Among 9 crystals of space group P-62m that contain tin, the one with a density of 6.5 g/cm³, within 0.1 g/cm³, is sought. The density is calculated with SevenNet-0 in SevenNet for one candidate at a time. The candidates are listed below together with their mean atomic mass, which is known beforehand.

| candidate | mean atomic mass (u) |
|---|---|
| HfRhSn | 133.37 |
| Mg2SnF6 | 31.26 |
| Zr10Al3Sn3 | 84.33 |
| ScAgSn | 90.51 |
| ScCdSn | 92.03 |
| ZrNiSn | 89.54 |
| V10Si3Sn3 | 59.36 |
| Zn2SnF6 | 40.38 |
| Hg2SnF6 | 70.43 |

Candidates are selected using a trend found in earlier results for crystals of space group P-62m that contain tin: those with a higher mean atomic mass mostly have a higher density.

As the first candidate, Hg2SnF6 is calculated, and its density comes out as 6.9 g/cm³. This result is above the target, so a crystal with a lower mean atomic mass is taken next: V10Si3Sn3, whose mean atomic mass is 59.36 u. It gives 6.5 g/cm³. The target is thereby met within the tolerance, and this crystal is taken as the one looked for.